Which of 12 crystals of the CsCl type has an elastic constant C33 of 132.49 GPa, within 10.00 GPa? The elastic constant C33 is calculated for one candidate at a time with PBEsol in VASP.

The candidates and their volumes per atom, as found in earlier calculations, are these:

```
candidate,volume per atom (Å³)
LiAg,15.03
LuMg,24.88
BeCu,9.47
BaCd,35.65
RbCl,29.38
LaCd,28.76
AlRu,13.18
TiOs,14.34
ScNi,15.25
YCd,25.13
InPd,17.14
MgSc,22.63
```

Earlier results for crystals of the CsCl type show that those with a larger volume per atom mostly have a lower elastic constant C33. This guides the choice among the candidates.

For LuMg, calculated first, the result is 114.27 GPa. The result is below the target. We turn to MgSc, whose volume per atom is smaller at 22.63 Å³, and obtain 125.63 GPa. This crystal is therefore the one sought, and the search ends after two runs.